Search over pressure for a given volume per atom of C (diamond)

For C (diamond), we look for the pressure at which the volume per atom equals 5.54 Å³ within a tolerance of 0.01 Å³. The answer is found by running SCC-DFTB calculations in DFTB+ at several settings. Calculations in this data set can be run only at 0, 3, 6, 9 and 12 GPa, and no intermediate settings are available.

Starting at 12 GPa, the value obtained is 5.51 Å³. The result up to here was too low. Given that pressure lowers the volume per atom, the appropriate next setting was 6 GPa, and it gave 5.57 Å³.

A linear estimate from the last two runs places the target near 9.0 GPa, so the next run is made at the nearest available setting, 9 GPa. It yields 5.54 Å³. With this the search was complete, since the result is within the tolerance.

The runs described above are summarised in the table that follows, listed in the order in which they were run.

| pressure (GPa) | volume per atom (Å³) |
|---|---|
| 12 | 5.51 |
| 6 | 5.57 |
| 9 | 5.54 |